## Finding a crystal with a set mean nearest-neighbour distance among crystals of four elements

This search covers 9 crystals of four elements and looks for a mean nearest-neighbour distance of 2.68 Å within 0.03 Å, using PBEsol as implemented in VASP for one candidate after another.

For every candidate we already know the mean atomic mass. It is listed below.

<table>
<tr><th>candidate</th><th>structure</th><th>mean atomic mass (u)</th></tr>
<tr><td>Hf2TiMoO8</td><td>P2</td><td>52</td></tr>
<tr><td>EuZn2AsP</td><td>P3m1</td><td>78</td></tr>
<tr><td>Sr2AlInSn2</td><td>P6_3mc</td><td>92</td></tr>
<tr><td>YAgSO</td><td>R3m</td><td>61</td></tr>
<tr><td>Ba2Ag2CS</td><td>P-6m2</td><td>89</td></tr>
<tr><td>RbLiTa2O6</td><td>R3m</td><td>55</td></tr>
<tr><td>Ga2In4Sb5P</td><td>P3m1</td><td>103</td></tr>
<tr><td>Cs3KPd2Cl8</td><td>Fmmm</td><td>67</td></tr>
<tr><td>YScIn2N4</td><td>P2/m</td><td>52</td></tr>
</table>

A useful guide for crystals of four elements: in earlier results, a higher mean atomic mass mostly came with a larger mean nearest-neighbour distance. We choose candidates with this in mind.

We start with Hf2TiMoO8, which gives 1.99 Å. Too low. The next candidate is Sr2AlInSn2, with a higher mean atomic mass of 92 u, and it gives 2.99 Å. A linear estimate from the last two results points to a mean atomic mass of about 80 u. The closest remaining candidate is EuZn2AsP, at 78 u. It gives 2.56 Å. The result is below the target. We move to a higher mean atomic mass and pick Ba2Ag2CS (89 u), which gives 2.68 Å. This is within the tolerance, so the search ends with this crystal after four runs.